For GaB3P2N2 (Imm2), the minimum direct gap depends on biaxial strain in the (010) plane. The aim is a value of 1.65 eV, within 0.01 eV. The calculations are done with PBE+D3(BJ) in the unnamed plane-wave code. The settings at which a calculation may be performed are restricted to -0.8, 0, +0.8 and +1.6 %.

The first result is 1.70 eV. It comes from the run at 0 %. The value is above the target. The direction is not yet known. A second run at -0.8 % gives 1.75 eV. A linear estimate puts the target near +0.80 %. The nearest setting available is +0.8 %. There the result is 1.65 eV. This is within the tolerance. The search ends here.